**Targeting a specified band gap in KSi2BO6 (P2_12_12_1) through control of strain along [001] under uniaxial stress**

Calculations with PBEsol, performed in the unnamed plane-wave code, are used to determine the strain along [001] under uniaxial stress at which the band gap of KSi2BO6 (P2_12_12_1) equals 5.436 eV to within 0.006 eV. Within this study, a crystal can be evaluated at -3, -1.5, 0, +1.5 and +3 % only.

The first run, at 0 %, gives 5.408 eV. As the result falls short of the target and its dependence on the setting is not yet known, a second point is taken at +3 %, which gives 5.328 eV. Drawing a straight line through the two most recent points, one expects the target at roughly -1.0 %. The run at -1.5 %, the nearest available setting, gives 5.434 eV. With this result inside the tolerance, the search is complete after three runs.